Which of 13 crystals that contain zinc has a band gap of 1.602 eV, within 0.090 eV? The band gap is calculated with LAK in VASP 6.6.1, one candidate at a time. The structures used here come from a prior relaxation with PBE. Candidates, with their mean atomic mass as already known:

| candidate | structure | mean atomic mass (u) |
|---|---|---|
| HgZnTe2 | R3m | 130 |
| ZnGeP2 | I-42d | 50 |
| Zn3Cd3Te2C2 | Cmm2 | 81 |
| CdZnS2 | R3m | 60 |
| MgZn3HgS5 | R3m | 58 |
| MgZnO2 | Pm | 30 |
| Mg3ZnS4 | Pm-3m | 33 |
| ScZnTlC2 | P-4m2 | 68 |
| ZnCdSn2O6 | R3 | 51 |
| Y2Zn4CoPb4 | Pmm2 | 121 |
| ZnPb3Se4 | R-3m | 125 |
| Lu2ZnS4 | spinel | 78 |
| Zn2GeSbP | P4mm | 71 |

Among crystals that contain zinc, a higher mean atomic mass has mostly gone with a smaller band gap in earlier results. The search uses this as a guide. Run 1: Y2Zn4CoPb4, with a band gap of 0.000 eV. The result falls short of the target. Next comes CdZnS2, whose mean atomic mass is lower at 60 u. Result: 2.154 eV. Linear estimate from the last two results: a mean atomic mass of about 76 u. The closest remaining candidate is Lu2ZnS4, at 78 u. Result: 1.588 eV. The crystal meets the criterion, so no further candidate is needed. Total: three runs.